We want a minimum direct gap of 2.91 eV for AlP (wurtzite), within 0.03 eV. The setting to change is the biaxial strain in the (0001) plane. All runs are r2SCAN calculations in VASP. The choice is limited to -1, 0, +1 and +2 %. A run at a setting in between is not possible.

At -1 %, the first run gives 3.10 eV. The first run used the setting at one end of the range, and its result was too high. Only settings on one side remain. The next run uses 0 % and gives 2.93 eV. It is within the tolerance. So two runs were enough to reach the target.